Task for ZrCo2Si2 (I4/mmm): tune the strain along [110] under uniaxial stress until the density hits 6.96 g/cm³, within 0.01 g/cm³. All runs use LDA in CP2K. The only settings we can calculate are -2.25, -1.5, -0.75 and 0 %.

First run at −1.5 %: 6.93 g/cm³. The value so far is too low. Since stretching a crystal usually lowers its density, the next run moves to −2.25 %, which gives 6.96 g/cm³. The result falls within the tolerance, and the search ends.